You vary the pressure for ZrNi2 (cubic Laves) until its density comes to 8.742 g/cm³ within 0.020 g/cm³. The calculations run in Quantum ESPRESSO with PBEsol. For this task, you pick your runs from 0, 1.5, 3 and 6 GPa and from nothing else.

A first calculation at 0 GPa gives 8.534 g/cm³. The current value is too low. From physics we know that pressure raises the density, so 3 GPa is the sensible next choice. It yields 8.681 g/cm³. The direction is right and the step too small. A run at 6 GPa, further on, gives 8.805 g/cm³. None of the available settings works. The results for 3 GPa and 6 GPa enclose the target of 8.742 g/cm³, and both lie outside the tolerance. Of the two, 3 GPa comes closest with 8.681 g/cm³. A linear estimate places the target at about 4.5 GPa.